# Finding the share of Ni replaced by Pt that gives NiCuIr (P3m1) a wanted density

For NiCuIr (P3m1), we search for the share of Ni replaced by Pt that yields a density of 17.5 g/cm³, allowing a deviation of 0.2 g/cm³. Each trial is a calculation with PBE in VASP. In answering it, we can draw only on calculations at 0, 33.3, 66.7 and 100 %, the settings at which runs are possible.

Starting at 66.7 %, we obtain 16.4 g/cm³. The result is too low, but a single run leaves the direction open. A second calculation at 0 % gives 13.6 g/cm³. Drawing a straight line through the two latest results, we expect the target near 93 %. We therefore run at 100 %, the closest setting available, and obtain 17.6 g/cm³. With this result inside the tolerance, the search stops, having taken three runs in total.